Dependence of the film height of TaS2 (single layer) on share of Ta replaced by V

Calculations with PBEsol in VASP 6.6.1 were used to establish at which share of Ta replaced by V the film height of TaS2 (single layer) comes to 2.962 Å, with a tolerance of 0.008 Å. Runs can be carried out at 0, 33.3, 66.7 and 100 % and at no other settings.

At 33.3 %, the first calculation yielded 3.061 Å.

The value exceeds the target, and with a single point the direction of change is unknown. A second calculation at 100 % gave 2.962 Å.

At 100 %, the result of 2.962 Å satisfies the target of 2.962 Å. In total, two runs were needed.